## Search for a target density among crystals that contain hafnium

The search seeks, among 13 crystals that contain hafnium, one with a density of 8.6 g/cm³ to within 0.3 g/cm³, calculating each candidate in turn with PET-MAD-S 1.6 in UPET.

Each candidate's mean atomic mass, known in advance, is given below.

| candidate | structure | mean atomic mass (u) |
|---|---|---|
| Hf3CN2 | P-3m1 | 95.92 |
| MgHfF6 | R-3 | 39.60 |
| HfWC2 | R-3m | 96.59 |
| HfW2SnO10 | Pm | 58.92 |
| HfSn2N4 | Pm | 67.42 |
| HfTa3C4 | Pmmm | 96.17 |
| Hf3TiO8 | Pmm2 | 59.28 |
| HfSn3O8 | Pmmm | 55.22 |
| HfMoAs4 | Cm | 95.69 |
| HfTaN2 | P6_3/mmc | 96.86 |
| Ba2ZrHfO6 | P4/mmm | 64.04 |
| BaSrHf2Pt4Bi4 | R3m | 183.18 |
| Zr3Hf3CN5 | P2/m | 74.27 |

Among crystals that contain hafnium, a higher mean atomic mass has mostly gone with a higher density in earlier results. The choice of candidates follows this rule. Calculation begins with HfSn2N4, whose density is 6.9 g/cm³. Since the value is too low, HfMoAs4 follows, with its higher mean atomic mass of 95.69 u. The result is 8.6 g/cm³. This crystal is therefore the one sought, and the search ends.